Problem: at which share of As replaced by Sb does the mean nearest-neighbour distance of GaIn3As3P (Pmm2) reach 2.531 Å, within 0.005 Å? We answer this with PET-OMAD-S calculations in UPET. Calculations are available only at the following settings: 0, 33.3, 66.7 and 100 %.

At 0 %, the first result is 2.505 Å.

Since the opening run sat at an end of the available settings and fell short of the target, the search can move in one direction only. The next candidate is 33.3 %, which yields 2.533 Å. We have reached the target of 2.531 Å within the tolerance, so we stop.